We're searching for the pressure that gives Sr2MoO4 (I4/mmm) a lattice parameter c of 12.9981 Å, plus or minus 0.0100 Å, by running LAK in VASP at several settings. The set of possible runs is limited to 0, 2, 4 and 6 GPa.

The first run, at 0 GPa, gives 13.1372 Å. The current value is too high. It is known that pressure usually shortens the lattice parameters. Following that, the next setting is 4 GPa, with a result of 12.9949 Å.

This result is within the tolerance, which ends the search. An interpolation between the runs puts an exact 12.9981 Å at roughly 3.91 GPa.